Among 10 crystals of space group Pm-3m that contain oxygen, a crystal with a bulk modulus of 22 GPa, within 5 GPa, was sought. Candidates were calculated one after another with PBEsol in VASP. For each candidate, the volume per atom from earlier calculations is collected in the table below.

```
candidate  volume per atom (Å³)
Ba3CdO4                    19.0
Sr4SeO3                    20.9
Ce3InO                     22.3
Mg3SnO                     16.4
Sr3CdO4                    15.9
MgZn3O4                     9.7
Na3AuO                     18.8
Mg3CdO4                    10.6
Ca3CdO4                    13.4
K3AuO                      28.2
```

In selecting candidates, I relied on the trend found earlier for crystals of space group Pm-3m that contain oxygen: those with a larger volume per atom mostly showed a lower bulk modulus.

1. The search began with Mg3SnO, which gave 75 GPa.
2. To bring the value down, the search moved to a larger volume per atom: Ce3InO, with 22.3 Å³, gave 83 GPa.
3. The result for Ce3InO moved away from the target, against the rule of thumb, which showed that the volume per atom was not all that mattered. The search was continued. To bring the value down, the search moved to a larger volume per atom: K3AuO, with 28.2 Å³, gave 21 GPa.

This crystal met the target within the tolerance, which concluded the search after three runs.